Which of 11 crystals that contain cadmium has a volume per atom of 20.23 Å³, within 0.40 Å³? The volume per atom is calculated with r2SCAN in VASP, one candidate at a time. Before any calculation, the mean atomic mass of every candidate is at hand:

| candidate | structure | mean atomic mass (u) |
|---|---|---|
| CdPbSeS | I-4m2 | 108 |
| CdSiSbN | P3m1 | 69 |
| BeCd4Te3Se2 | Cm | 100 |
| CsCdH3 | cubic perovskite | 50 |
| Mg6CdTe4Se3 | R3m | 72 |
| ZnCdCu4Sn2S8 | C2 | 58 |
| Mg3ZnCd2Se3S3 | Cm | 58 |
| CdSn2Pb3Se6 | Cmmm | 120 |
| In2CdGeP4 | I-42m | 67 |
| Cd3Ag2Sn | C2/m | 112 |
| Zn2Cd3Te5 | R3m | 111 |

In earlier results for crystals that contain cadmium, those with a higher mean atomic mass mostly had a larger volume per atom. This rule shapes which candidate comes next.

The first candidate is Zn2Cd3Te5. Its volume per atom comes out at 32.52 Å³. This is above the target. A candidate with a lower mean atomic mass should help, and CsCdH3 has one, at 50 u. Its result is 15.92 Å³. A linear estimate from the last two results points to a mean atomic mass near 66 u. The closest remaining candidate is In2CdGeP4, with 67 u. Its result is 24.08 Å³. That is too high, so the next candidate should have a lower mean atomic mass. The choice is ZnCdCu4Sn2S8, whose mean atomic mass is 58 u. It gives 20.50 Å³. The result falls within the tolerance. This is the crystal the search set out to find.